Using AM05 in SIESTA, the minimum direct gap is calculated candidate by candidate until one of the 11 crystals that contain magnesium comes within 0.2 eV of 1.2 eV. All structures were first relaxed with PBEsol, and these relaxed structures were used here.

Already available for all candidates is the mean atomic mass, given in this table.

| candidate | structure | mean atomic mass (u) |
|---|---|---|
| Mg2ZnCdO4 | Amm2 | 36 |
| Mg2ZrTiO6 | Fm-3m | 28 |
| Mg5Se2S3 | Cm | 38 |
| Mg2SiO4 | spinel | 20 |
| MgSiN2 | Pna2_1 | 20 |
| Mg3Cd3Se2S4 | Cm | 58 |
| MgZn2S3 | I-4m2 | 42 |
| Mg3Zn2HgO6 | P3m1 | 42 |
| MgZn3O4 | P3m1 | 36 |
| MgTiBi2S6 | R3 | 68 |
| Mg3Zn2CdO6 | P3m1 | 34 |

Within crystals that contain magnesium, earlier results point to a smaller minimum direct gap for those with a higher mean atomic mass, in most cases. This serves as a guide in the search.

The first candidate is MgSiN2, and its minimum direct gap comes out as 4.6 eV. Too high. The search turns to Mg3Cd3Se2S4, whose mean atomic mass of 58 u is higher, and finds 0.7 eV. Too low. The search turns to Mg3Zn2HgO6, whose mean atomic mass of 42 u is lower, and finds 0.2 eV. This does not fit the rule of thumb: the result for Mg3Zn2HgO6 is further from the target, showing that mean atomic mass alone does not settle it. The search continues. Since the value is below the target, a candidate with a lower mean atomic mass is chosen: Mg3Zn2CdO6, at 34 u. Its result is 0.9 eV. Drawing a straight line through the last two points, the target lies near a mean atomic mass of 31 u. The closest candidate left is Mg2ZrTiO6, at 28 u, with a result of 1.2 eV. This crystal is the one that was looked for, found after five runs.